# A search among crystals of two elements for a wanted value of density

The aim was to find, among 13 crystals of two elements, a crystal whose density is 6.9 g/cm³ to within 0.2 g/cm³. Each candidate was calculated separately using PBE in VASP 6.6.1. Below, the candidates are listed with their mean atomic mass, known in advance.

```json
[
  {"candidate": "TiO (C2/m)", "mean atomic mass (u)": 32},
  {"candidate": "BeTe (wurtzite)", "mean atomic mass (u)": 68},
  {"candidate": "GaSe2 (fluorite)", "mean atomic mass (u)": 76},
  {"candidate": "NaOs (Pmmn)", "mean atomic mass (u)": 107},
  {"candidate": "Ba4Er (Im-3m)", "mean atomic mass (u)": 143},
  {"candidate": "Pb4As (Im-3m)", "mean atomic mass (u)": 181},
  {"candidate": "Ga2P3 (R-3m)", "mean atomic mass (u)": 46},
  {"candidate": "Zn3S2 (Fmm2)", "mean atomic mass (u)": 52},
  {"candidate": "FeBr4 (F-43m)", "mean atomic mass (u)": 75},
  {"candidate": "Be3Bi (P6_3/m)", "mean atomic mass (u)": 59},
  {"candidate": "In3Sb2 (R-3m)", "mean atomic mass (u)": 118},
  {"candidate": "SiGe6 (Cmmm)", "mean atomic mass (u)": 66},
  {"candidate": "Rh3Os5 (Fmm2)", "mean atomic mass (u)": 157}
]
```

Earlier results for crystals of two elements show that those with a higher mean atomic mass mostly also have a higher density, and this is used to guide the choice of candidates.

The first candidate is SiGe6, with a calculated density of 5.5 g/cm³.

That is too low, so the next candidate should have a higher mean atomic mass: GaSe2, at 76 u. It gave 5.5 g/cm³.

Since the result is below the target, I chose a crystal with a higher mean atomic mass, namely NaOs (107 u), which gave 8.0 g/cm³.

After three runs, the search has not found a suitable crystal. The results and the guiding rule place the wanted mean atomic mass between 76 u and 107 u, yet no candidate left to try lies in that interval. The nearest value came from NaOs, with 8.0 g/cm³.